The band gap of AlBSbP (P3m1) as a function of pressure: locating a target value

At which pressure does AlBSbP (P3m1) reach a band gap of 0.32 eV, within 0.01 eV? We determine this by PBEsol+D3(BJ) calculations with Quantum ESPRESSO. The calculations used structures that had first been relaxed with PBEsol. Keep in mind that calculations are possible at 0, 3, 6, 9 and 12 GPa and at no other settings.

We start at 3 GPa and obtain 0.56 eV.

The result lies above the target. Since one run gives no direction, we probe at 0 GPa and get 0.59 eV.

The direction was wrong. We therefore go to 6 GPa, on the opposite side, and obtain 0.53 eV.

The last change helped but did not go far enough. Going on to 9 GPa gives 0.43 eV.

A straight line through the two latest points gives about 12.3 GPa. We run the nearest available setting, 12 GPa, and get 0.32 eV.

With this, the target of 0.32 eV is met within the tolerance, and the search stops.